### Search among crystals of space group R-3m for a given maximum zone-centre phonon frequency without LO shift

A maximum zone-centre phonon frequency without LO shift of 308.08 cm⁻¹, within 20.00 cm⁻¹, is the target for a search among 11 crystals of space group R-3m. The calculations use PET-MAD-S 1.6 in UPET, one candidate after another.

The following table lists the mean nearest-neighbour distance for every candidate, taken from earlier calculations.

| candidate | mean nearest-neighbour distance (Å) |
|---|---|
| Sr3Nb2O8 | 1.9873 |
| Sb | 2.9155 |
| SrMgCl4 | 2.6880 |
| Cu3Pt2 | 2.5636 |
| ZnCdSe2 | 2.7154 |
| Mg4GaSb | 2.7473 |
| TiVGe2 | 2.5101 |
| LiAgCl2 | 2.6391 |
| Sc4GaN5 | 2.2071 |
| Zn2Au3 | 2.7220 |
| MgSn2As2 | 2.7762 |

Among crystals of space group R-3m, a larger mean nearest-neighbour distance has mostly gone with a lower maximum zone-centre phonon frequency without LO shift in earlier results, and the search uses this as a guide.

The calculation for Zn2Au3 comes first and yields 200.26 cm⁻¹. Since the value lies below the target, Cu3Pt2 is chosen next for its smaller mean nearest-neighbour distance of 2.5636 Å. It yields 250.71 cm⁻¹. To raise the result, a crystal with a smaller mean nearest-neighbour distance is taken: TiVGe2 (2.5101 Å). Its result is 311.21 cm⁻¹. Its result meets the target of 308.08 cm⁻¹ within the tolerance, and the search among the crystals ends.